Which of 10 films that contain nitrogen has an ionisation energy of 5.328 eV, within 0.100 eV? The ionisation energy is calculated for one candidate at a time, with PW91 in VASP 6.6.1. All geometries had been relaxed with PBEsol prior to the calculations reported here. The band gap of each candidate is known from earlier calculations and is listed below.

```
candidate         crystal structure                     film  band gap (eV)
Ge2SiN4(010)                 P2_1/m                    7.6 Å          0.970
AlNO4(001)                     P2_1                    7.9 Å          1.764
Si3N4(0001)                  P6_3/m                    5.8 Å          2.317
ScInN2(11-20)                  P3m1                    7.1 Å          1.345
Ba9Al2GaN9(0001)                  –   8 Å, Al at the surface          0.669
AlB2N3(100)                   I-4m2                    6.8 Å          1.366
Sc2AlN3(100)                 Cmc2_1                   10.6 Å          0.880
Al5Ga2N7(110)                     –  11 Å, Ga at the surface          2.447
Ba3GaN3(0001)                     –   8 Å, Ga at the surface          0.635
Ba9Sc2GaN9(0001)                  –   8 Å, Sc at the surface          0.391
```

For films that contain nitrogen, earlier results suggest that the band gap and the ionisation energy tend to rise together. Candidates with a larger band gap are therefore expected to have a higher ionisation energy. First in line is Ba9Sc2GaN9(0001), with a calculated value of 2.384 eV. Since the value is too low, we turn to AlB2N3(100), with a larger band gap of 1.366 eV. The result is 5.384 eV. This is the crystal that was sought, and no further candidates need to be checked.